Here the task is to find the biaxial strain in the (11-20) plane that brings the minimum optical phonon frequency of NbN (WC type) to 550.48 cm⁻¹, with a tolerance of 3.00 cm⁻¹. The runs are done with PBEsol in the unnamed plane-wave code. Runs are possible at -2, -1, 0, +1 and +2 %, and at no other settings.

At 0 % I obtain 524.33 cm⁻¹. The value is too low. With only one run I cannot yet tell in which direction to move, so I make a second run at +1 %, which gives 509.03 cm⁻¹. Drawing a straight line through the last two results, I expect the target near -1.7 %. I take the closest available setting, -2 %, and get 548.43 cm⁻¹. This is close enough to the target of 550.48 cm⁻¹, and the search ends after three runs.